It is to be found which of 11 crystals that contain tungsten reaches a shear modulus of 87 GPa to within 6 GPa. For this, PET-OMat-S calculations in UPET are run on one candidate at a time.

The formation energy of each candidate, as known from earlier calculations, is listed in the following table.

| candidate | structure | formation energy (eV/atom) |
|---|---|---|
| In2FeCu4W | R-3m | 0.362 |
| Hf2WMoN4 | C2/m | -0.850 |
| HfWN2 | P-3m1 | -0.804 |
| NbW2Si6 | C2/m | -0.373 |
| W3MoSi7Ge | Amm2 | -0.308 |
| TaW3Si7Ge | Cm | -0.303 |
| Zr2HfNbW4Si8 | Pm | -0.373 |
| AlCu2W | P4/mmm | 0.050 |
| MnWB8 | P2/m | -0.160 |
| ZrWTe8 | P422 | -0.278 |
| Cr2W2P3N | P3m1 | -0.303 |

Among crystals that contain tungsten, a higher formation energy has mostly been found together with a lower shear modulus in earlier results. The choice of the next candidate is guided by this.

A first calculation was made for TaW3Si7Ge, giving 148 GPa.

That is too high, so the next candidate should have a higher formation energy: AlCu2W, with a formation energy of 0.050 eV/atom. It gives 83 GPa.

This is the crystal that was looked for, and no further candidates are examined. In total, two runs were required.